For InP (zinc blende), the biaxial strain in the (001) plane required to bring the mean nearest-neighbour distance to 2.559 Å, within 0.001 Å, was established by a series of vdW-DF-C09 calculations with SIESTA. Only the settings -1.5, -0.75, 0, +0.75 and +1.5 % could be sampled in the calculations.

A value of 2.565 Å resulted from the initial run at 0 %.

The value obtained so far was too high. Since stretching a crystal usually moves its atoms apart, the search moved to -0.75 %, which gave 2.559 Å. Agreement within the tolerance was thereby reached after two runs, and the search was ended.